# Selecting one of the crystals that contain niobium by its net spin moment per atom

Which of 11 crystals that contain niobium has a net spin moment per atom of 0.24 μB, within 0.02 μB? The net spin moment per atom is calculated for one candidate at a time with LDA in VASP 6.6.1. Before these calculations, the structures were relaxed with PBEsol.

The table lists the density of states near the Fermi level of each candidate, taken from earlier calculations.

```
candidate  structure  DOS within 0.2 eV of the Fermi level (states/eV per atom)
TiNbO4        P4/mmm                                                       0.70
NbMnSi2         P2_1                                                       0.77
TiNbO4          R-3m                                                       0.71
NbCoCu          Imma                                                       1.32
TiNbCrN3        P3m1                                                       0.50
NbCrS4          Cmmm                                                       0.58
TiNbCo4        F-43m                                                       1.52
TiNbO4         I-4m2                                                       0.69
NbCrN2          R-3m                                                       0.54
YNbFe4         F-43m                                                       1.20
NbMnSi2       Pmn2_1                                                       0.65
```

Earlier calculations on crystals that contain niobium show densities of states near the Fermi level and net spin moments per atom mostly moving in opposite directions: a higher density of states near the Fermi level tends to come with a smaller net spin moment per atom. The search relies on this.

For NbCrN2, the first candidate, the calculated net spin moment per atom is 0.44 μB.

The result lies above the target. A crystal with a higher density of states near the Fermi level comes next, NbMnSi2 (P2_1) (0.77 states/eV per atom), and gives 0.16 μB.

A straight line through the two latest results reaches the target at a density of states near the Fermi level near 0.70 states/eV per atom. TiNbO4 (P4/mmm) has the closest density of states near the Fermi level of the remaining crystals, 0.70 states/eV per atom, and yields 0.15 μB.

TiNbO4 (P4/mmm) goes against the rule of thumb, since its result lies further from the target. The density of states near the Fermi level alone does not decide the outcome. Since the value falls short of the target, we pick NbCrS4, with a lower density of states near the Fermi level of 0.58 states/eV per atom. Its result is 0.36 μB.

A straight line through the last two results puts the target at a density of states near the Fermi level of about 0.65 states/eV per atom. Of the remaining candidates, NbMnSi2 (Pmn2_1) comes nearest (0.65 states/eV per atom) and gives 0.25 μB.

This crystal is the one that was looked for, so the search ends after five runs.